A value of the pressure is looked for at which the density of Fe3Pt (Cu3Au type) lies within 0.04 g/cm³ of 12.36 g/cm³. The calculations are done in the unnamed code with PBEsol. Calculations can be run only at the following settings: -2, -1, 0, 0.3, 0.7, 1.5, 3, 5, 7.5 and 10 GPa.

At 0 GPa, the first run gives 12.17 g/cm³. A value that is too low has been obtained. As pressure raises the density, the next run is made at 3 GPa. This run yields 12.35 g/cm³. The difference from the target, 12.36 g/cm³, is now within the tolerance, so the search can be ended.